**Finding the strain along [001] under uniaxial stress at which GaSb (zinc blende) reaches a wanted transverse strain**

We look for the strain along [001] under uniaxial stress at which GaSb (zinc blende) has a transverse strain of -0.22 % (to within 0.05 %), using PBE in CP2K 2026.2. Runs can be performed at -1.6, -0.8, +0.8 and +1.6 %, but not at any intermediate setting.

The first calculation, at -0.8 %, yields 0.25 %. Because a crystal that is stretched in one direction usually shrinks across it, a value that is too high points toward +0.8 %. That run gives -0.24 %. This lies within the tolerance, which completes the search.